Screening crystals of space group P6/mmm for a chosen value of the density

The question here is which of 9 crystals of space group P6/mmm has a density of 4.35 g/cm³, within 0.30 g/cm³. The density is calculated for one candidate at a time with PBEsol in Quantum ESPRESSO. The following table gives the known mean atomic mass of every candidate.

```
candidate     mean atomic mass (u)
AlB2                            16
NaLaPd10                       102
CaHfPd10                       107
CoPb                           133
La2Zn3Pd4Ge3                    93
LaCu5                           76
CaPt6B2                        137
MnB2                            26
Ni                              59
```

Earlier results for crystals of space group P6/mmm show that those with a higher mean atomic mass mostly have a higher density. This guides the choice among the candidates. A first calculation for CoPb yields 12.41 g/cm³. With the value too high, MnB2 follows, having a lower mean atomic mass of 26 u. It gives 5.78 g/cm³. To bring the value down, the next candidate is AlB2, whose mean atomic mass is lower at 16 u. The result is 3.17 g/cm³. After three runs, the search ends without a match. Going by the results so far and the rule that guided the search, the wanted crystal should have a mean atomic mass between 16 u and 26 u, yet none of the untried candidates falls in that range. The closest result was that of AlB2, with 3.17 g/cm³.